This section searches 13 crystals that contain antimony for a crystal with an effective electron mass of 0.970 mₑ, allowing a deviation of 0.030 mₑ. Calculations with r2SCAN in the unnamed code are carried out for one candidate after another.

From earlier calculations, the minimum direct gap is known for every candidate. The values are shown below.

```
candidate  structure  minimum direct gap (eV)
Ag2BiSbO4         C2                    1.349
AlGaInSb3         Cm                    0.688
LiYRhSb        F-43m                    1.158
GaAlSb2         P3m1                    0.596
Na2BiSbO4         C2                    1.525
Ga6SbAsP4       C222                    1.160
K2BiSbO4          C2                    2.095
AlInSbAs        P3m1                    0.349
AlIn6Sb7          R3                    0.304
In6SbAsP4       C222                    0.469
LiScRhSb       F-43m                    1.320
LiLuRhSb       F-43m                    1.060
Cs2BiSbO4         C2                    2.667
```

For crystals that contain antimony, earlier results show a general trend: where the minimum direct gap is larger, the effective electron mass is mostly larger. This trend guides the choice.

The first calculation is made for Ag2BiSbO4 and yields 0.723 mₑ.

This is too low, so the next candidate should have a larger minimum direct gap: K2BiSbO4, with 2.095 eV. It gives 0.612 mₑ.

With K2BiSbO4, the result moves away from the target rather than toward it. The minimum direct gap is evidently not all that counts, and further candidates are needed. Because the last result is too low, the search moves to a crystal with a larger minimum direct gap, namely Cs2BiSbO4 (2.667 eV). The result is 0.960 mₑ.

This crystal meets the target of 0.970 mₑ within the tolerance, and the search ends after three runs.